Here, PBE+D3(BJ) calculations in GPAW locate the biaxial strain in the (100) plane that gives Al2Ga2AsP3 (Pm) a density of 3.552 g/cm³ to within 0.009 g/cm³. Only the settings 0, +1.2, +2.4 and +3.6 % are available for this search.

The search begins at +3.6 %, which yields 3.374 g/cm³.
The value so far is too low. Since stretching a crystal usually lowers its density, the search moves to +2.4 %, which gives 3.434 g/cm³.
A straight line through the last two runs reaches the target at about 0.0 %. The nearest available setting is 0 %, and it gives 3.558 g/cm³.
This result is close enough to 3.552 g/cm³, and the search ends after three runs.